The question here is which of 13 crystals of space group I4mm has a product of resistivity and mean free path of 9.373 ×10⁻¹⁶ Ω m², within 0.500 ×10⁻¹⁶ Ω m². We calculate the product of resistivity and mean free path for one candidate at a time, using PBEsol in GPAW. The candidates and their volume per atom, as known from earlier calculations, are these:

| candidate | volume per atom (Å³) |
|---|---|
| NaRhGe3 | 19.088 |
| SrRhGe3 | 19.813 |
| BaIn2AuGe | 25.161 |
| AlCoCu | 11.600 |
| SrPdGe3 | 20.275 |
| SrNiGe3 | 18.643 |
| MgRhGe3 | 18.071 |
| BaAl2AuGe | 21.966 |
| TaWMo | 16.120 |
| AlWMo | 15.309 |
| CdRhGe3 | 18.194 |
| LaFeGe3 | 18.352 |
| BaAuSi2Ge | 20.998 |

In crystals of space group I4mm, as earlier results show, the product of resistivity and mean free path is mostly larger when the volume per atom is larger. This served as our guide in the search.

The search begins with NaRhGe3. Its product of resistivity and mean free path is 11.194 ×10⁻¹⁶ Ω m². Too high, so we move to a smaller volume per atom. The candidate MgRhGe3 has 18.071 Å³ and gives 13.689 ×10⁻¹⁶ Ω m². The result for MgRhGe3 moved away from the target, against the rule of thumb, so the volume per atom is not all that counts. We continue the search. Since the value is too high, the next choice is AlWMo, with a smaller volume per atom of 15.309 Å³. Its result is 9.530 ×10⁻¹⁶ Ω m². Since this crystal meets the target, we stop here.